This search concerns C (diamond). We want the biaxial strain in the (001) plane at which its in-plane stress is 18.17 GPa, within 4.00 GPa. All runs use PBEsol in VASP 6.6.1. Pick the setting from this list: -3, -1.5, +1.5 and +3 %. Other values cannot be run.

We start at +3 %. The result is 31.50 GPa. The current value is too high. Because more stretching needs more tensile stress, the next setting is -1.5 %. This run gives -18.60 GPa. We draw a straight line through the last two results. It meets the target at about +1.8 %. We run at +1.5 %, the closest setting we have, and get 16.64 GPa. We are close enough to 18.17 GPa now, so we stop. In total we made three runs.